## Control of the strain normal to the plane of SiC (R3m) through the biaxial strain in the (0001) plane

The aim was a strain normal to the plane of 0.65 % for SiC (R3m), within 0.07 %, by varying the biaxial strain in the (0001) plane. Calculations used Vashishta in LAMMPS. Only -1, -0.5, +0.5 and +1 % are available as settings for the runs.

At −0.5 %, the result is 0.33 %. The current result is too low. Because a crystal that is stretched in a plane usually gets thinner across it, the search moved to −1 %, which gave 0.67 %. This is within the tolerance, and the search ends.